The question is at which biaxial strain in the (001) plane the volume per atom of HgTe (zinc blende) reaches 33.08 Å³, within 0.07 Å³, and LDA calculations in VASP are used to find it. Runs are only possible at -4.5, -3, -1.5 and 0 %, so the answer has to come from one of those settings.

A first calculation at 0 % comes out at 33.60 Å³. Because stretching a crystal usually gives it more volume, a result that is too high points toward -3 %. Running that setting gives 32.94 Å³. With the target bracketed by -3 % and 0 %, a run at -1.5 % between them comes out at 33.29 Å³. Since -3 % and -1.5 % are neighbours and their results fall on either side of 33.08 Å³, there is no setting left between them to try. Neither is within the tolerance, so the best we can report is -3 % with 32.94 Å³, along with a linear estimate of about -2.4 % for where the target would be reached.